**Setting the lattice parameter a of TaNbC2 (P4/mmm) by varying the pressure**

Sought: the pressure that brings the lattice parameter a of TaNbC2 (P4/mmm) to 3.1574 Å, within 0.0020 Å. Each run uses PET-OMat-S in UPET. Runs are restricted to 0, 2.5, 5 and 10 GPa, and the search is confined to these settings.

The search begins at 10 GPa, with a result of 3.1432 Å. It is known that pressure usually shortens the lattice parameters. Because the current value is too low, the next run used 5 GPa and obtained 3.1583 Å. That meets the target: at 5 GPa, the result is 3.1583 Å, after two runs.